Which of 16 films that contain tungsten has a surface energy of 1.901 J/m², within 0.090 J/m²? To find out, the surface energy is calculated with PET-OMAD-S in UPET for one candidate at a time. As a starting point, the mean nearest-neighbour distance of each candidate is taken from earlier calculations and shown in the table.

```
candidate        crystal structure    film  mean nearest-neighbour distance (Å)
NbW2Si6(001)                  C2/m  18.1 Å                               2.5645
VWSi4(010)                    Cmmm   7.8 Å                               2.5087
NbWO4(100)                    Cmmm  10.6 Å                               1.9579
WMoSi4(110)                 P4/mmm   9.1 Å                               2.5323
IrWO4(010)                    Cmmm  10.0 Å                               1.9539
NbWMo(010)                    Fmm2   4.5 Å                               2.5868
W3Mo(010)                   P2_1/m   6.7 Å                               2.6699
WB(110)                   I4_1/amd   5.5 Å                               2.0655
TaWSi2Ge2(100)                C2/m  16.4 Å                               2.6334
WMo3N2(100)                   Imm2   6.3 Å                               2.0647
TaWN2(11-20)                 P-6m2   4.4 Å                               2.0752
WMoN2(100)                    Pmm2  12.8 Å                               2.1238
WMo3Si8(010)                  Immm   7.9 Å                               2.5407
W4Mo(010)                     Fmmm   4.5 Å                               2.5939
WO2(001)                  P4_2/mnm   5.4 Å                               1.9107
ZrCu2WO6(11-20)                R-3   7.8 Å                               1.8600
```

In the search that follows, one guide is the trend seen earlier for films that contain tungsten: where the mean nearest-neighbour distance is larger, the surface energy is mostly higher as well.

1. We begin with WMo3Si8(010), which gives 2.426 J/m².
2. The result lies above the target. The next candidate therefore has a smaller mean nearest-neighbour distance, namely VWSi4(010) at 2.5087 Å, and gives 2.455 J/m².
3. With VWSi4(010), the result departs from the target rather than approaching it. This shows that the mean nearest-neighbour distance is not all that matters, and the search continues. Since the value exceeds the target, the search moves to WMoN2(100), whose mean nearest-neighbour distance of 2.1238 Å is smaller. Its result is 1.953 J/m².

Since this falls within the tolerance, the search is complete and this crystal is the answer.